Search over biaxial strain in the (0001) plane for a chosen volume per atom in Al5Co2 (P6_3/mmc)

This section records a search for the biaxial strain in the (0001) plane that brings the volume per atom of Al5Co2 (P6_3/mmc) to 12.895 Å³, with a tolerance of 0.050 Å³. All runs use PET-OMAD-S in UPET 0.3.1. Calculations are available only at the following settings: -3, -1.5, 0, +1.5 and +3 %.

The search begins at 0 %, which gives 13.466 Å³. As the result to date is too high, and because stretching a crystal usually gives it more volume, the search moves to -3 %. This gives 12.930 Å³. This value is acceptable, being within the tolerance, and the search concludes with two runs in all.